The biaxial strain in its plane is sought at which In4Se3S (single layer) has an effective hole mass of 3.09 mₑ within 0.09 mₑ. Each run is a PBE calculation in SIESTA. The choice of setting is restricted to 0, +1, +2 and +4 %.

The first run, at 0 %, gives 3.83 mₑ. With the first run at an extreme setting giving too high a value, the search can continue on one side only. It continues with +1 %, which gives 3.09 mₑ. The target 3.09 mₑ is met within the tolerance, which ends the search after two runs.